Which of the films that contain iron has the wanted net spin moment per atom?

Which of 8 films that contain iron has a net spin moment per atom of 1.90 μB, within 0.04 μB? To answer this, we calculate the net spin moment per atom with LDA in Quantum ESPRESSO 7.5, one candidate at a time. Before these calculations, the structures had been relaxed with another method, PBE.

The table below lists the density of states near the Fermi level of each candidate, taken from earlier calculations.

<table>
<tr><th>candidate</th><th>crystal structure</th><th>film</th><th>DOS within 0.2 eV of the Fermi level (states/eV per atom)</th></tr>
<tr><td>Fe2CoAu(110)</td><td>Pmmm</td><td>6.5 Å</td><td>1.09</td></tr>
<tr><td>FeTc(0001)</td><td>–</td><td>9 Å, Fe at the surface</td><td>1.93</td></tr>
<tr><td>Fe5Ru2(001)</td><td>–</td><td>10 Å, Ru at the surface</td><td>1.10</td></tr>
<tr><td>MnFeNi4Si2(110)</td><td>–</td><td>8 Å, Fe at the surface</td><td>0.91</td></tr>
<tr><td>FeNi2(110)</td><td>I4/mmm</td><td>8.9 Å</td><td>1.02</td></tr>
<tr><td>AlFe(110)</td><td>CsCl type</td><td>10.2 Å</td><td>1.05</td></tr>
<tr><td>FeCo2(0001)</td><td>CdI2 type</td><td>12.3 Å</td><td>1.31</td></tr>
<tr><td>FeNi3(111)</td><td>Cu3Au type</td><td>10.2 Å</td><td>0.90</td></tr>
</table>

The choice is guided by earlier results for films that contain iron. In these, a higher density of states near the Fermi level mostly comes with a larger net spin moment per atom. The first candidate is MnFeNi4Si2(110), with a net spin moment per atom of 0.94 μB. As the value falls short of the target, a crystal with a higher density of states near the Fermi level is chosen next. This is FeCo2(0001), at 1.31 states/eV per atom, and the result is 1.94 μB. Since the result lies within the tolerance of the target, this is the crystal we were searching for.